Question: which biaxial strain in the (111) plane gives MnCo2Si (Heusler) a strain normal to the plane of 1.296 %, to within 0.100 %? Runs with UPET at the PET-OMat-S level settle it. The possible settings are -2, -1, +1 and +2 %, and no others.

Starting at +2 %, we obtain -1.037 %. The current value is too low. A crystal that is stretched in a plane usually gets thinner across it, so +1 % is the next choice, and it gives -0.541 %.

From a straight line through the last two runs, the estimate is -2.7 %. The run at -2 %, nearest to it, gives 1.242 %. The target, 1.296 %, is met within tolerance, and the search ends.